We look for the pressure that brings the density of Hg3AsSe4I (P6_3mc) to 7.73 g/cm³. A deviation of 0.07 g/cm³ is allowed. The method is PET-MAD-S 1.6+D3(BJ), in UPET 0.3.1. The available settings are 0, 1.5, 3 and 4.5 GPa, and no others.

We begin at 0 GPa and get 7.13 g/cm³. The value so far is too low. We know that pressure raises the density. So the next setting is 3 GPa. It gives 7.88 g/cm³. Between 0 GPa and 3 GPa the target is crossed. The next setting is 1.5 GPa. It gives 7.55 g/cm³. The target 7.73 g/cm³ lies between the results for 1.5 GPa and 3 GPa. Neither result is within the tolerance. The closest is 3 GPa, with 7.88 g/cm³. A straight line between the two results reaches the target at about 2.3 GPa.

For reference, the table below shows each run in turn.

| pressure (GPa) | density (g/cm³) |
|---|---|
| 0 | 7.13 |
| 3 | 7.88 |
| 1.5 | 7.55 |